Finding the pressure at which SeS2 (C2) reaches a given volume per atom

SeS2 (C2): which pressure gives a volume per atom of 22.2 Å³, to within 0.2 Å³? Calculations with PBE+D3(BJ) in VASP should answer this. We are restricted to 0, 1, 2 and 4 GPa. Any other setting cannot be run.

Run 1, at 0 GPa, gives 23.8 Å³. 1 GPa next, because the value is too high and pressure lowers the volume per atom. Result: 22.3 Å³. This is close enough to 22.2 Å³, so the search ends here, after two runs.